## The biaxial strain in the (001) plane that brings SiGeSn2O8 (Pm) to a chosen band gap

Which biaxial strain in the (001) plane puts the band gap of SiGeSn2O8 (Pm) at 1.41 eV, allowing 0.02 eV either way? Runs with PBEsol in GPAW 26.7.0 provide the answer. The calculations could be run only at -1.5, -0.75, 0, +0.75 and +1.5 %.

The first run, at −0.75 %, gives 1.58 eV. Too high, then. One point alone does not reveal the direction, so the next run is at −1.5 %. It returns 1.69 eV. Drawing a straight line through the last two results points to about +0.41 %. The closest setting we can use is +0.75 %. It gives 1.41 eV. It lies within the tolerance of the target. No further run is needed.

For reference, the following table collects each run from the text in its original order.

```
strain (%)  band gap (eV)
−0.75                1.58
−1.5                 1.69
0.75                 1.41
```